Goal: among 14 crystals that contain aluminium, find one whose minimum direct gap is 1.1 eV within 0.2 eV. Calculations use PBEsol in VASP 6.6.1, one crystal at a time.

Earlier calculations provide the following values of volume per atom for the candidates.

\begin{tabular}{lrr}
\hline
candidate & structure & volume per atom (Å³) \\
\hline
LaAlSe3 & I-4m2 & 29.06 \\
Y6AlInN8 & P-42m & 16.47 \\
LiNbAlBiO6 & Pm & 11.76 \\
Al2GaSbP2 & Imm2 & 22.96 \\
Al5GaAs2N4 & P31m & 14.00 \\
Y3AlGa2N6 & Cm & 14.13 \\
Al2CuAuS4 & I-4 & 19.19 \\
BaAlGaH2O3 & P-62c & 12.72 \\
NaAlH4 & I4\_1/a & 10.91 \\
Y6AlGaN8 & P3m1 & 15.40 \\
KZr2AlO6 & Pmmm & 14.25 \\
CsAlO2 & Fd-3m & 16.73 \\
AlTlP2 & R3m & 23.50 \\
Al6Sb3As2P & Cm & 25.55 \\
\hline
\end{tabular}

In crystals that contain aluminium, a smaller minimum direct gap mostly goes with a larger volume per atom, according to earlier results. This guides the search.

1. We calculate Al6Sb3As2P first and get 0.4 eV.
2. Below target. AlTlP2 has a smaller volume per atom, 23.50 Å³, and gives 0.5 eV.
3. From the last two results, a straight line gives about 11.20 Å³ for the volume per atom. We take NaAlH4 (10.91 Å³) and get 4.5 eV.
4. A line through the last two points suggests a volume per atom of roughly 21.61 Å³. Among those left, Al2GaSbP2 is closest at 22.96 Å³ and gives 0.7 eV.
5. This is too low, so we pick a crystal with a smaller volume per atom: Al2CuAuS4, at 19.19 Å³. It gives 1.2 eV.

That matches 1.1 eV. The search ends after five runs.